Question: at which strain along [111] under uniaxial stress does the mean nearest-neighbour distance of HfN (rock salt) reach 2.2588 Å, within 0.0005 Å? Calculations with revTPSS in VASP are used to answer it. Runs are possible only at the following settings: -1.2, 0, +1.2 and +2.4 %.

Run 1 is made at 0 %. Result: 2.2555 Å. +2.4 % is chosen next because the value so far is too low and stretching a crystal usually moves its atoms apart. It gives 2.2629 Å. A straight line through the two latest results gives about +1.1 %. The nearest setting that can be used is +1.2 %. It gives 2.2591 Å. The value is within the tolerance. The search ends.